A wanted volume per atom among crystals of space group P-4m2 that contain carbon: work so far

Among 10 crystals of space group P-4m2 that contain carbon, I am looking for one with a volume per atom of 21.86 Å³, within 0.20 Å³. I calculate the volume per atom one candidate at a time with r2SCAN in the unnamed code. The mean atomic mass of each candidate is already known and is listed below.

```json
[
  {"candidate": "GePb4C3", "mean atomic mass (u)": 117.18},
  {"candidate": "SiC3", "mean atomic mass (u)": 16.03},
  {"candidate": "GeSiC2", "mean atomic mass (u)": 31.18},
  {"candidate": "Sc2Pd3Ru3C2", "mean atomic mass (u)": 73.64},
  {"candidate": "VSiC2", "mean atomic mass (u)": 25.76},
  {"candidate": "NbSiC2", "mean atomic mass (u)": 36.25},
  {"candidate": "TaSiC2", "mean atomic mass (u)": 58.26},
  {"candidate": "Si4GeC3", "mean atomic mass (u)": 27.63},
  {"candidate": "TaNbC2", "mean atomic mass (u)": 74.47},
  {"candidate": "ZrTaC2", "mean atomic mass (u)": 74.05}
]
```

To choose the next candidate, I relied on earlier results for crystals of space group P-4m2 that contain carbon: in these, a higher mean atomic mass mostly comes with a larger volume per atom.

1. The first candidate is VSiC2, with a volume per atom of 11.11 Å³.
2. The value is below the target. I therefore chose GePb4C3, with its higher mean atomic mass of 117.18 u, and got 21.79 Å³.

This crystal meets the target of 21.86 Å³, and I stopped the search here.